Target: a mean nearest-neighbour distance of 2.1806 Å within 0.0300 Å, among 14 crystals that contain indium. Each candidate is calculated in turn with PET-OMAD-S in UPET. Already known for all candidates is the mean atomic mass:

```
candidate     structure  mean atomic mass (u)
GaIn3Sb4          P-43m                 112.7
GaIn7N8            P3m1                  61.6
Al4Ga3InN8           Cm                  34.0
In5SbAs2P2          R3m                  90.8
InAuO2         P6_3/mmc                  85.9
In2AuP3            P3m1                  86.6
GaInAs2N4          P3m1                  48.8
GaIn3P4           P-43m                  67.3
In2PBr           Pmn2_1                  85.1
InTlB2O6            R-3                  43.7
In2AsN              R3m                  79.6
In3BiO6              R3                  64.9
Al2GaInN4           I-4                  36.8
Y2Sc2Ga2InN7       Imm2                  44.3
```

Among crystals that contain indium, those with a higher mean atomic mass have mostly had a larger mean nearest-neighbour distance in earlier results, and the choice of candidates follows this. Starting with Al2GaInN4 gives 1.9356 Å. Since the value is too low, the search moves to a higher mean atomic mass: GaInAs2N4 (48.8 u), giving 2.0066 Å. A straight line through the last two results puts the target at a mean atomic mass of about 78.2 u. Of those left, In2AsN comes nearest (79.6 u) and gives 2.2910 Å. A straight line through the last two points calls for a mean atomic mass of about 67.6 u. GaIn3P4, whose mean atomic mass is 67.3 u, comes nearest and gives 2.4437 Å. The result for GaIn3P4 moved away from the target, against the rule of thumb, so mean atomic mass is not all that counts. The search goes on. To bring the value down, GaIn7N8 with a lower mean atomic mass (61.6 u) is calculated next: 2.1158 Å. A linear estimate from the last two results places the target near a mean atomic mass of 62.7 u. The closest remaining candidate is In3BiO6, at 64.9 u, giving 2.1608 Å. This crystal meets the target 2.1806 Å within the tolerance and ends the search after six runs.